A search among crystals that contain magnesium for a given minimum direct gap

The target is a minimum direct gap of 0.749 eV, within 0.090 eV. There are 9 crystals that contain magnesium to choose from. Each is calculated in turn with r2SCAN in VASP.

We start from known values of the formation energy. Earlier calculations give them for all candidates, as listed below.

\begin{tabular}{lrr}
\hline
candidate & structure & formation energy (eV/atom) \\
\hline
Mg3Zn2CdSe6 & P3m1 & -1.1231 \\
MgCdSe2 & P-6m2 & -1.0204 \\
Mg4Se3S5 & P1 & -0.9449 \\
MgSnAsP & I2\_12\_12\_1 & -0.4131 \\
Ca2MgTe3 & P-3m1 & -1.5934 \\
Mg2Pb & antifluorite & -0.1783 \\
MgGeSb2 & Pna2\_1 & -0.1271 \\
MgGeO3 & Pnma & -2.3046 \\
MgB2C2 & Pnnm & -0.2773 \\
\hline
\end{tabular}

Among crystals that contain magnesium, a higher formation energy mostly goes with a smaller minimum direct gap. This follows from earlier results and guides the search.

1. For MgCdSe2, the first candidate, the calculated minimum direct gap is 1.099 eV.
2. Since the value is too high, we move to a higher formation energy. The candidate is Mg4Se3S5 (-0.9449 eV/atom), which gives 0.764 eV.

This matches the target of 0.749 eV. The search stops with this crystal.